Of 9 crystals that contain gold, one is sought whose minimum optical phonon frequency comes to 39.23 cm⁻¹, within 1.00 cm⁻¹. Each candidate is calculated in turn with PET-OMat-S in UPET. The volume per atom of each candidate is known from earlier calculations and is listed below.

```
candidate    structure  volume per atom (Å³)
AuHg2Bi          F-43m                 24.56
YAu3        Cu3Au type                 20.71
InNiAu2Sn         P3m1                 20.46
InAgAu2Sb         P3m1                 23.24
CuAu3Sn4         P-3m1                 22.74
AuPdBi8           C222                 29.50
ScZrGaAu         F-43m                 19.73
AlAu2Sn          P-6m2                 21.32
Zn2AlAuTe4       I-42m                 30.20
```

For crystals that contain gold, earlier results link a larger volume per atom to a lower minimum optical phonon frequency in most cases. The choice of the next candidate follows this trend. First comes AuHg2Bi. Its minimum optical phonon frequency is 32.83 cm⁻¹. This is too low, so the next candidate has a smaller volume per atom: CuAu3Sn4, at 22.74 Å³. It gives 36.60 cm⁻¹. By a linear estimate, the target lies at a volume per atom of about 21.47 Å³. The next candidate is AlAu2Sn, nearest at 21.32 Å³, with a result of 38.57 cm⁻¹. Its result meets the target of 39.23 cm⁻¹ within the tolerance, and the search among the crystals ends.